This search uses PBEsol in VASP 6.6.1 to find out at which share of Cd replaced by Hg the formation energy of ZnCd5Te3Se3 (Cm) comes to −0.310 eV/atom, within 0.010 eV/atom. For this, the options are 0, 20, 60, 80 and 100 %, with nothing outside that list.

At 80 %, the first result is −0.255 eV/atom. The value is too high so far. One run is not enough to tell which direction helps, so we try 100 % next, which gives −0.201 eV/atom.

Drawing a straight line through the last two results puts the target near 60 %. We run the nearest available setting, 60 %, and get −0.305 eV/atom. Close enough to −0.310 eV/atom, so no further runs are needed.

The table that follows gathers the runs described above, listed in the order they were made.

\begin{tabular}{lr}
\hline
share replaced (\%) & formation energy (eV/atom) \\
\hline
80 & -0.255 \\
100 & -0.201 \\
60 & -0.305 \\
\hline
\end{tabular}